### Finding the thickness of a film with (001) faces that gives ZnSiO3 (C2/m) a set electron affinity

Find, with PBEsol in Quantum ESPRESSO 7.5, the thickness of a film with (001) faces that gives ZnSiO3 (C2/m) an electron affinity of 4.61 eV within 0.02 eV. The search is restricted to the settings 5.5, 11, 16.6 and 22.1 Å.

Start at 11 Å, which gives 4.73 eV.
Too high, so a probe at 22.1 Å follows and gives 4.97 eV.
Reversing direction, the run at 5.5 Å gives 4.61 eV.
The target of 4.61 eV is met within the tolerance, and the search stops here.